Search among crystals that contain tellurium for a given band gap

Target: a band gap of 1.553 eV within 0.070 eV. Candidates: 8 crystals that contain tellurium. Calculations: PBEsol+D3(BJ), Quantum ESPRESSO 7.5, one at a time. The geometries used here come from a relaxation with PBEsol.

The mean atomic mass of each candidate is already known:

| candidate | structure | mean atomic mass (u) |
|---|---|---|
| InTe | Pnnm | 121.21 |
| Cd2TeSe | Cm | 107.85 |
| Cd6TeSeS4 | P3m1 | 84.11 |
| Mg3Te2Se | Imm2 | 67.85 |
| Mg4Te2SeS | Cm | 57.93 |
| KLaTe2 | R-3m | 108.30 |
| La4TeSeO4 | P2/m | 82.62 |
| MgHgTe2 | P4/mmm | 120.02 |

In earlier results for crystals that contain tellurium, the band gap is mostly smaller where the mean atomic mass is higher. This is used to select among the candidates.

First candidate: MgHgTe2, with a band gap of 0.000 eV. Since the last result is too low, the next candidate has a lower mean atomic mass: La4TeSeO4, at 82.62 u, giving 1.616 eV. The target is 1.553 eV, and this crystal meets it. Total: two runs.